We sought the biaxial strain in the (11-20) plane at which the density of Al2In3P5 (R3m) reaches 3.921 g/cm³, within 0.008 g/cm³, using PET-OMat-S calculations in UPET. No setting other than -3, -2, -1 and 0 % is accessible to the calculations.

The first run, at 0 %, gave 3.815 g/cm³. So far the result is too low. It is known that stretching a crystal usually lowers its density. The search therefore moves to -2 %. There the value is 3.916 g/cm³. This meets the tolerance. In total, the search required two runs.